# A target Debye temperature among crystals that contain niobium

The target is a Debye temperature of 545.6 K, with a tolerance of 10.0 K, among 8 crystals that contain niobium. Each candidate is calculated in turn with MACE-MPA-0 in MACE 0.3.16. For each candidate, the volume per atom is already known from earlier calculations:

\begin{tabular}{lrr}
\hline
candidate & structure & volume per atom (Å³) \\
\hline
Na2Li2Ta3NbO12 & R3 & 11.767 \\
Ta3Nb2VN3 & Cm & 13.204 \\
Ti2NbO6 & C222 & 21.705 \\
TiNb & Cmmm & 17.577 \\
Nb3Mo4 & C2/m & 16.617 \\
Hf3Nb2C5 & R-3m & 12.079 \\
NbVN2 & Imm2 & 9.976 \\
Ba2NbBiO6 & Fm-3m & 16.603 \\
\hline
\end{tabular}

Guided by earlier results for crystals that contain niobium, the search assumes that a larger volume per atom mostly means a lower Debye temperature. For TiNb, the first candidate, the result is 195.2 K. Since the value is below the target, a candidate with a smaller volume per atom is chosen: Na2Li2Ta3NbO12, at 11.767 Å³. Its result is 461.6 K. Too low. The search turns to NbVN2, whose volume per atom of 9.976 Å³ is smaller, and finds 646.6 K. The search closes here with no crystal found, after three runs. Expected range for volume per atom, from the results and the search rule: 9.976 Å³ to 11.767 Å³. No candidate that is still untried lies within it. Closest result: 461.6 K, for Na2Li2Ta3NbO12.